### Candidates among crystals that contain germanium for a specified shear modulus

Question: which of 12 crystals that contain germanium reaches a shear modulus of 129.8 GPa, within 3.0 GPa? I compute candidates one by one using rigid-ion Morse in LAMMPS. Earlier calculations supply the following volumes per atom for the candidates.

```
candidate               volume per atom (Å³)
MgZnSi2GeO8 (Cm)                      10.353
Zr2SiGeO8 (I-4m2)                     11.370
ZrGe2SnO8 (P-1)                       10.066
Ti2GeSnO8 (P3)                        23.419
Zr2GeSnO8 (P2/m)                      11.716
Ca4Ti2SiGeO12 (I4/mmm)                10.740
BaSi3GeO9 (P-6c2)                     13.361
Ca2SiGeO6 (Fm-3m)                     10.080
SiGeSn6O16 (Pmmm)                     11.181
ZrGeO4 (Cmmm)                         11.059
GeO2 (P4_2/mnm)                        9.404
TiGe4SnO12 (C2)                       13.318
```

Guide for the choice: in earlier results for crystals that contain germanium, crystals with a larger volume per atom have mostly had a lower shear modulus.

I start with TiGe4SnO12, which gives 59.0 GPa. Below the target, so the next candidate should have a smaller volume per atom. GeO2, at 9.404 Å³, gives 164.2 GPa. Fitting a straight line to the last two results gives a volume per atom of about 10.684 Å³. The nearest candidate left is Ca4Ti2SiGeO12, at 10.740 Å³, which gives 111.1 GPa. A linear estimate places the target at about 10.270 Å³ in volume per atom. Among the remaining crystals, MgZnSi2GeO8 (10.353 Å³) is nearest. Its result is 84.1 GPa. The run for MgZnSi2GeO8 goes against the tendency. Other factors besides the volume per atom matter. Since the value falls short, I move to a smaller volume per atom and choose ZrGe2SnO8 (10.066 Å³). The result is 131.1 GPa. That puts it within the tolerance of the target, so this is the crystal sought, found after five runs.